The target was a band gap of 0.777 eV, within 0.100 eV, among 10 crystals of space group P1. Each candidate was calculated separately with PBE+D3(BJ) in VASP. Before the search, the formation energy of each candidate was known from earlier calculations. The values were these.

```
candidate   formation energy (eV/atom)
SbAs3P4                           0.08
Zr2Br7Cl                         −1.67
GaIn3Se4                         −0.47
Ga3InSe4                         −0.48
SiGe2CN4O2                       −0.63
In4SeS3                          −0.56
ZrHfBr3Cl5                       −1.82
YTaBr3Cl5                        −1.66
ZrBr3Cl                          −1.70
YTaBr7Cl                         −1.52
```

The choice of candidates followed earlier results for crystals of space group P1, in which a higher formation energy mostly came with a smaller band gap.

The search started with Zr2Br7Cl, for which the result was 2.775 eV.

A result that high called for a higher formation energy. The next candidate, Ga3InSe4, with a formation energy of −0.48 eV/atom, gave 0.654 eV.

A linear estimate through the last two results suggested a formation energy near −0.55 eV/atom. The nearest remaining candidate, In4SeS3 at −0.56 eV/atom, yielded 0.774 eV.

This crystal was the one sought, and no further candidates were examined.